**How the pressure must be set to reach the wanted mean nearest-neighbour distance in Ge (diamond)**

We seek the pressure at which Ge (diamond) has a mean nearest-neighbour distance of 2.4434 Å (tolerance 0.0020 Å). The mean nearest-neighbour distance is calculated with PBEsol, using Quantum ESPRESSO. Restrict the search to 0, 1, 2 and 4 GPa, since these are the only settings at which runs can be carried out.

We start at 2 GPa and obtain 2.4331 Å.

So far the result is too low, and pressure usually brings the atoms closer together. This points to 1 GPa, where we obtain 2.4440 Å.

The result agrees with the target of 2.4434 Å within the tolerance, so no further runs are needed.